## Adjustment of biaxial strain in the plane normal to [001] to set the volume per atom of Mg (hcp)

Sought: the biaxial strain in the plane normal to [001] that gives Mg (hcp) a volume per atom of 23.89 Å³ ± 0.06 Å³. Method: PBE. Program: the unnamed code. Calculations are available only at -3, -2.5, -2, -1.5, -1, 0, +1, +1.5, +2.5 and +3 %.

An initial calculation at −3 % gives 21.97 Å³. It is known that stretching a crystal usually gives it more volume. As the value so far is too low, the search continued with −2.5 %. The result was 22.14 Å³. A straight line through the last two results puts the target near +2.65 %. At +2.5 %, the nearest setting available, the value is 23.75 Å³. A straight line through the last two runs reaches the target at about +2.93 %. The nearest available setting is +3 %, which gives 23.90 Å³. This satisfies the tolerance for the target value 23.89 Å³, and the search ends after four runs.